We search 13 crystals of space group Pm that contain nitrogen for a minimum direct gap of 4.1 eV. The tolerance is 0.1 eV. Candidates are calculated one after the other with G0W0@PBE in VASP. Structural relaxation was done separately, with PBE. The table lists the mean atomic mass of each candidate, which is already known.

```json
[
  {"candidate": "YAl2InN4", "mean atomic mass (u)": 39.2},
  {"candidate": "ScAl2InN4", "mean atomic mass (u)": 33.7},
  {"candidate": "Al2GaBN4", "mean atomic mass (u)": 23.8},
  {"candidate": "YScAl2N4", "mean atomic mass (u)": 30.5},
  {"candidate": "ScAl3N4", "mean atomic mass (u)": 22.7},
  {"candidate": "ScAlGa2N4", "mean atomic mass (u)": 33.4},
  {"candidate": "GaIn2BN4", "mean atomic mass (u)": 45.8},
  {"candidate": "Ga2InBN4", "mean atomic mass (u)": 40.1},
  {"candidate": "YAl3N4", "mean atomic mass (u)": 28.2},
  {"candidate": "GaAl3N4", "mean atomic mass (u)": 25.8},
  {"candidate": "Ga3AlN4", "mean atomic mass (u)": 36.5},
  {"candidate": "Al3BP2N2", "mean atomic mass (u)": 22.7},
  {"candidate": "YGa3N4", "mean atomic mass (u)": 44.3}
]
```

For crystals of space group Pm that contain nitrogen, mean atomic mass and minimum direct gap mostly move in opposite directions in earlier results. A higher mean atomic mass therefore suggests a smaller minimum direct gap.

1. We start with YAl2InN4. It gives 2.6 eV.
2. Since this is too low, a crystal with a lower mean atomic mass is taken next: YScAl2N4, with a mean atomic mass of 30.5 u, which gives 3.6 eV.
3. A linear estimate from the last two results points to a mean atomic mass near 26.2 u. The closest remaining candidate is GaAl3N4 (25.8 u). Its result is 4.8 eV.
4. By a straight line through the last two points, the target lies near a mean atomic mass of 28.5 u. We take YAl3N4, with 28.2 u, and obtain 4.1 eV.

This is the crystal sought. In total, four runs were made.